Pressure as a means of adjusting the volume per atom of MgCu2O4 (I4_1/a)

The question was at which pressure the volume per atom of MgCu2O4 (I4_1/a) comes to 9.57 Å³, within 0.02 Å³. We answered it with PBE calculations in Quantum ESPRESSO 7.5. Only the settings 0, 1.5, 3 and 6 GPa can be computed.

At 0 GPa, the first calculation gave 9.97 Å³.

So far the result is too high. It is known that pressure lowers the volume per atom. The search therefore moves to 3 GPa. There the value is 9.75 Å³.

Drawing a straight line through the last two results gives about 5.5 GPa for the target. The closest setting available, 6 GPa, gave 9.56 Å³.

This lies within the tolerance of the target value. No further runs are needed.